For W3MoSi8 (C2/m), the pressure giving a lattice parameter a of 12.3340 Å (within 0.0070 Å) is determined by PBEsol calculations in VASP. Calculations are available only at 0, 2, 4 and 8 GPa.

A first run at 0 GPa gives 12.3887 Å.
The value so far is too high. Since pressure usually shortens the lattice parameters, the next setting is 2 GPa, which gives 12.3539 Å.
A straight line through the last two runs reaches the target at about 3.1 GPa. The nearest available setting, 4 GPa, gives 12.3205 Å.
None of the available settings meets the target. The results for 2 GPa and 4 GPa, which are neighbours, enclose 12.3340 Å but both lie outside the tolerance. Of the two, 4 GPa is closer, with 12.3205 Å. Linear interpolation gives an estimate of about 3.2 GPa.